**A wanted band gap for Ga2O3 (C2/m): finding the right biaxial strain in the (001) plane**

At which biaxial strain in the (001) plane does the band gap of Ga2O3 (C2/m) come to 4.502 eV, within 0.020 eV? This is found out here by a series of calculations with B3PW91, carried out in VASP. Before these calculations, the crystal structures had been relaxed with r2SCAN. It should be kept in mind that runs are possible at -2, -1, 0, +1 and +2 % and at no other settings.

The first run is made at 0 %, and a value of 4.414 eV is obtained.
Here the result lies too low. To find out which way to go, a second run is needed, and it is made at +1 %. A value of 4.273 eV is obtained.
If a straight line is drawn through the last two results, the target is reached at about -0.6 %. The run is made at the nearest available setting, -1 %, and gives 4.513 eV.
This is within the tolerance, so the search is complete.